Using Quantum ESPRESSO with PBEsol, we search for the biaxial strain in the (10-10) plane that gives ZnCdO2 (P3m1) a density of 6.217 g/cm³, accepting any result within 0.005 g/cm³ of this value. Within the present set of calculations, the setting can take only the values -0.75, 0, +0.75 and +1.5 %, and values in between are not accessible.

Starting at 0 %, we obtain 6.279 g/cm³. As the current result is too high and stretching a crystal usually lowers its density, the search continues on the side this indicates, with +1.5 %. That run gives 6.219 g/cm³. That is close enough to the target, so the search stops at this point, having taken two runs.